The task: among 8 point defects in crystals that contain selenium, find one whose change in volume per atom is -0.344 %, within 0.050 %. We run PET-OMat-S+D3(BJ) in UPET for one crystal at a time.

The table below lists the distance to the site's neighbours for every candidate, taken from earlier calculations.

```
candidate    crystal structure                                                                defect  mean distance to neighbours (Å)
GaInSe2                    R3m                                            Pb-doped, cell of 28 atoms                           2.7394
WSe2                  P6_3/mmc                                            Ni-doped, cell of 54 atoms                           2.4867
Sb2Se3                    Pnma                                            Br-doped, cell of 40 atoms                           2.9338
AlGaIn2Se3S               P3m1                                            Ge-doped, cell of 32 atoms                           2.6059
WMoSe4                   P-6m2  Cr-doped, −1.2% biaxial strain in the (0001) plane, cell of 24 atoms                           2.4411
Mo2TeSe2S                P-3m1                                            Cl-doped, cell of 36 atoms                           2.4679
MgSe               zinc blende                                            Ni-doped, cell of 54 atoms                           2.4258
Li3PSeS3                    Cm                                            Cl-doped, cell of 64 atoms                           2.4276
```

To choose, we use what earlier results show for point defects in crystals that contain selenium. Those with a larger distance to the site's neighbours mostly have a larger change in volume per atom as well.

First candidate: Ni-doped MgSe. Its change in volume per atom is -0.830 %.

Too low. The next candidate should have a larger distance to the site's neighbours. We choose Ge-doped AlGaIn2Se3S, whose distance to the site's neighbours is 2.6059 Å, and get 1.378 %.

Using a straight line through the last two results, we aim for a distance to the site's neighbours near 2.4654 Å. The best match left is Cl-doped Mo2TeSe2S, at 2.4679 Å. It gives -0.425 %.

A linear estimate through the last two points gives a distance to the site's neighbours of about 2.4741 Å. Among the remaining crystals, Ni-doped WSe2 is nearest (2.4867 Å). We get -0.345 %.

That is close enough to -0.344 %. This crystal is the one we wanted.